For GaAs (zinc blende), the share of Ga replaced by Ge is varied until the calculated lattice parameter a equals 5.680 Å within 0.002 Å. All runs use r2SCAN in GPAW. Only the following settings can be evaluated: 0, 3.7, 6.25 and 12.5 %.

The first run, at 3.7 %, gives 5.694 Å. With the value too high and only one run available, the correct direction is unknown. A run at 0 % gives 5.679 Å. The result is close enough to the target, and the search stops after two runs. Interpolated between the runs, the setting for exactly 5.680 Å is about 0.25 %.